The strain along [111] under uniaxial stress at which the volume per atom of GaSb (zinc blende) reaches 28.16 Å³, within 0.05 Å³, was determined by calculations with LDA in GPAW 26.7.0. The settings at which runs are possible are limited to -3, -1.5, 0, +1.5 and +3 %.

At 0 %, the first run gave 27.60 Å³.

It is known that stretching a crystal usually gives it more volume. With the current value too low, the search was therefore moved to +3 %, where 28.14 Å³ was found.

This lies within the tolerance, and the search was stopped after two runs.